### Finding the strain along [1-100] under uniaxial stress that gives NaLiS2 (P6_3/mmc) a chosen uniaxial stress

The aim is a uniaxial stress of 0.67 GPa for NaLiS2 (P6_3/mmc), within 0.07 GPa, and the setting to vary is the strain along [1-100] under uniaxial stress. Each run is a PET-OMAD-S calculation in UPET 0.3.1. Keep in mind that the only settings I am able to compute are -1.6, -0.8, +0.8 and +1.6 %.

I begin at -1.6 %, which gives -0.70 GPa. I have a value that is too low. Because more stretching needs more tensile stress, the next setting to try is +0.8 %, and it yields 0.34 GPa. A linear estimate based on the last two runs points to about +1.56 %. At +1.6 %, the nearest available setting, the result is 0.66 GPa. The result lies within the tolerance of the target, so I am done after three runs.